Calculations with PET-OMAD-S in UPET 0.3.1 are carried out at several settings of pressure in order to determine where the lattice parameter c of HfSi3C4 (P3m1) reaches 20.88 Å, within 0.03 Å. The set of admissible settings is restricted to 0, 5, 10, 15 and 20 GPa.

At 10 GPa, the starting point, the calculation returns 21.01 Å. At this stage the result is too high. It is known that pressure usually shortens the lattice parameters. The search therefore moves to 20 GPa, where the calculated value is 20.75 Å. A straight line through the last two runs reaches the target at about 15.0 GPa. The nearest available setting is 15 GPa, which gives 20.87 Å. The deviation from 20.88 Å is within the tolerance. The search is therefore complete after three runs.